# Finding the biaxial strain in the (110) plane at which ReO3 (ReO3 type) has a given volume per atom

Exercise: at which biaxial strain in the (110) plane does the volume per atom of ReO3 (ReO3 type) reach 13.37 Å³, within 0.01 Å³? We answer this with calculations using PBEsol in VASP 6.6.1. A calculation is possible at 0, +0.5, +1 and +1.5 %, but at no other setting.

We start at +0.5 %. The result is 13.45 Å³.

We have a value that is too high. It is known that stretching a crystal usually gives it more volume. This points to 0 % as the next setting. That run gives 13.37 Å³. This is within the tolerance, so the search ends.